The question is at which biaxial strain in its plane the band gap of VReS4 (single layer) reaches 0.75 eV, within 0.03 eV. Calculations with BLYP in Quantum ESPRESSO are used to answer it. The atomic positions and cell shapes had been optimised with r2SCAN in advance. No settings other than -2, -1, 0, +1 and +2 % can be run.

The first setting tried is 0 %. It gives 1.08 eV. The value so far exceeds the target. To find the direction, a second run is made at −1 %, which gives 1.27 eV. Drawing a straight line through the two latest points places the target near +1.7 %. The run is made at +2 %, the nearest available setting, and gives 0.75 eV. This lies within the tolerance of the target, and the search ends.